The question is which of 12 sheets that contain bismuth has a band gap of 0.374 eV, to within 0.020 eV. To answer it, we calculate the band gap candidate by candidate, using rVV10 in the unnamed plane-wave code. Each candidate's mean nearest-neighbour distance is known from earlier calculations, as shown in this table:

```
candidate             form  mean nearest-neighbour distance (Å)
Bi5Sb3Se6S6   single layer                                2.713
Bi2Te3            3 layers                                3.152
GeSnBi4Te8    single layer                                3.098
In2Bi2Sb2Te9  single layer                                3.034
BiBrO             3 layers                                2.652
Bi5SbTe9      single layer                                3.122
Al2Bi2As3Br3  single layer                                2.534
BiSb7Se6S6    single layer                                2.644
SnBiSbS4          2 layers                                2.816
Al2Bi2As3Cl3  single layer                                2.447
SiBiTe3           2 layers                                2.647
BiSe2             3 layers                                2.650
```

Earlier results tell us something useful about sheets that contain bismuth: when the mean nearest-neighbour distance is larger, the band gap is mostly smaller. This guides which candidate we pick. We begin with SnBiSbS4, and the result is 0.570 eV. Since the result is too high, the next candidate should have a larger mean nearest-neighbour distance. We take In2Bi2Sb2Te9 (3.034 Å) and get 0.395 eV. With a straight line through the last two results, the target should be at a mean nearest-neighbour distance of about 3.060 Å. Nearest to that among the rest is GeSnBi4Te8, at 3.098 Å, which gives 0.671 eV. The value for GeSnBi4Te8 went the wrong way, even though its mean nearest-neighbour distance suggested otherwise. So the mean nearest-neighbour distance is not all that counts, and we continue. To bring the value down, we go to a crystal with a larger mean nearest-neighbour distance: Bi2Te3, at 3.152 Å. This gives 0.375 eV. That is the crystal we wanted. The search ends here.